A target volume per atom among crystals of space group P-6m2

Which of 14 crystals of space group P-6m2 has a volume per atom of 28.56 Å³, within 0.90 Å³? We calculate the volume per atom for one candidate at a time, using PBE in the unnamed code. We start from what is known. The following table lists the mean atomic mass of each candidate.

| candidate | mean atomic mass (u) |
|---|---|
| HfNb3C2N2 | 63.66 |
| Pd4SiGe | 87.73 |
| Ca3TiBi2C | 85.44 |
| Lu2ScAlO6 | 51.79 |
| La3ScGe3 | 97.08 |
| NiCu2Te3 | 94.76 |
| K3Ag3Bi2 | 107.36 |
| Na8Li3InPb4 | 71.77 |
| Mn3Fe3Sn2 | 71.22 |
| Al2CuHgO4 | 47.76 |
| HfTiSbP | 94.77 |
| Sr3BiP | 100.56 |
| In2Ni3Cu | 78.21 |
| Ba6BiSbN2 | 118.27 |

Earlier results for crystals of space group P-6m2 show that those with a higher mean atomic mass mostly have a larger volume per atom. We use this to guide the choice. We start the search with Mn3Fe3Sn2 and obtain 13.88 Å³. The result falls short of the target. So we look for a higher mean atomic mass and take Sr3BiP, with 100.56 u. Its result is 43.44 Å³. A straight line through the last two results puts the target at a mean atomic mass of about 85.79 u. Of the crystals left, Ca3TiBi2C comes nearest, with 85.44 u. It gives 26.21 Å³. From the last two points, a straight line gives a mean atomic mass of about 87.50 u for the target. We pick Pd4SiGe, whose mean atomic mass of 87.73 u is nearest, and obtain 14.88 Å³. This is a setback. Pd4SiGe lands further from the target, contrary to the rule of thumb, which shows that the mean atomic mass is not the only factor. We keep searching. We are below the target, so the next crystal should have a higher mean atomic mass. La3ScGe3 fits, with 97.08 u, and gives 28.87 Å³. That is close enough to 28.56 Å³, and the search ends with this crystal.